### Finding a crystal with a specified surface energy among films that contain molybdenum

Among 13 films that contain molybdenum, we seek one with a surface energy of 2.35 J/m² within 0.05 J/m². The calculations use PBE as implemented in Quantum ESPRESSO 7.5, one candidate at a time. Previous calculations provide the mean nearest-neighbour distance for all candidates. The table below collects them.

```json
[
  {"candidate": "TiMo(100)", "crystal structure": "Cmmm", "film": "6.3 Å", "mean nearest-neighbour distance (Å)": 2.583},
  {"candidate": "W3Mo2(010)", "crystal structure": "Fmmm", "film": "6.7 Å", "mean nearest-neighbour distance (Å)": 2.685},
  {"candidate": "WMo(100)", "crystal structure": "Cmmm", "film": "4.8 Å", "mean nearest-neighbour distance (Å)": 2.666},
  {"candidate": "WMo3(110)", "crystal structure": "P4/mmm", "film": "6.7 Å", "mean nearest-neighbour distance (Å)": 2.675},
  {"candidate": "Ti3MoN2(010)", "crystal structure": "Imm2", "film": "4.2 Å", "mean nearest-neighbour distance (Å)": 2.017},
  {"candidate": "NbMo(010)", "crystal structure": "Cmmm", "film": "13.8 Å", "mean nearest-neighbour distance (Å)": 2.750},
  {"candidate": "Ta2CoMo(110)", "crystal structure": "Heusler", "film": "6.7 Å", "mean nearest-neighbour distance (Å)": 2.652},
  {"candidate": "CoMo2S4(100)", "crystal structure": "C2/m", "film": "5.6 Å", "mean nearest-neighbour distance (Å)": 2.214},
  {"candidate": "Nb2MoCN2(11-20)", "crystal structure": "P-6m2", "film": "7.4 Å", "mean nearest-neighbour distance (Å)": 2.119},
  {"candidate": "TaMoCN(11-20)", "crystal structure": "P3m1", "film": "7.3 Å", "mean nearest-neighbour distance (Å)": 2.092},
  {"candidate": "MoN(11-20)", "crystal structure": "WC type", "film": "8.6 Å", "mean nearest-neighbour distance (Å)": 2.123},
  {"candidate": "W2Mo(001)", "crystal structure": "Fmmm", "film": "20.2 Å", "mean nearest-neighbour distance (Å)": 2.714},
  {"candidate": "TiMoSi4(110)", "crystal structure": "F222", "film": "8.2 Å", "mean nearest-neighbour distance (Å)": 2.490}
]
```

Earlier results for films that contain molybdenum show that a larger mean nearest-neighbour distance mostly goes with a higher surface energy. This trend guides the choice of candidates.

1. The first candidate is WMo3(110). Its surface energy comes out as 3.01 J/m².
2. Since the value is above the target, we try CoMo2S4(100), with a smaller mean nearest-neighbour distance of 2.214 Å. This gives 2.37 J/m².

This lies within the tolerance, so this crystal is the one looked for.